Among crystals that contain vanadium, a crystal with the wanted formation energy

The formation energy of 13 crystals that contain vanadium is calculated one by one with PBE in GPAW 26.7.0 until one comes within 0.10 eV/atom of -2.04 eV/atom. The following table lists the candidates and their mean atomic masses, which are already known.

\begin{tabular}{lr}
\hline
candidate & mean atomic mass (u) \\
\hline
TaVN (P4/nmm) & 82.0 \\
VPO4 (I-4) & 24.3 \\
VCrAs2 (P-3m1) & 63.2 \\
YVCoAg (Amm2) & 76.7 \\
CaV2PbO6 (P4/mmm) & 44.5 \\
VCrTe3 (R-3) & 97.1 \\
TaVB2 (R-3m) & 63.4 \\
VPd3 (I4/mmm) & 92.6 \\
HfVO4 (I4\_1md) & 48.9 \\
HfTaNbVO8 (Cmm2) & 52.6 \\
VFeSb (half-Heusler) & 76.2 \\
Ta4NbVC4 (C2/m) & 91.6 \\
VCr3Te6 (R-3) & 97.3 \\
\hline
\end{tabular}

Earlier results for crystals that contain vanadium show that those with a higher mean atomic mass mostly have a higher formation energy. This guides the choice of the next candidate. The first result is that of YVCoAg: 0.20 eV/atom. The result lies above the target. The next candidate therefore has a lower mean atomic mass: VPO4, at 24.3 u, which gives -2.11 eV/atom. This crystal is the one that was looked for, and the search ends after two runs.